# Finding the strain along [110] under uniaxial stress that gives Li2SnPb (P4/mmm) a target transverse strain

At which strain along [110] under uniaxial stress does the transverse strain of Li2SnPb (P4/mmm) reach -0.5 %, within 0.1 %? I answer this with vdW-DF-cx calculations in SIESTA. Runs were possible only at -3, -1.5, +1.5 and +3 %, so the answer is limited to these settings.

My first run is at +3 % and yields -1.0 %.

The last result was too low. Since a crystal that is stretched in one direction usually shrinks across it, the target lies toward +1.5 %, and that run gave -0.5 %. The run at +1.5 % gives -0.5 % and meets the target of -0.5 %, after two runs in all.